Target volume per atom of AlGaAsP (R3m): search over share of P replaced by Sb

At which share of P replaced by Sb does the volume per atom of AlGaAsP (R3m) reach 22.7 Å³, within 0.2 Å³? Calculations with PBEsol in ABINIT 10.8.3 answer this. No settings other than 0, 33.3, 66.7 and 100 % are available for runs.

First run at 100 %: 25.7 Å³. Because the first run, at the end of the range, already came out too high, the search moves to the remaining side and continues with 33.3 %: 22.8 Å³. The result is within the tolerance, and the search stops.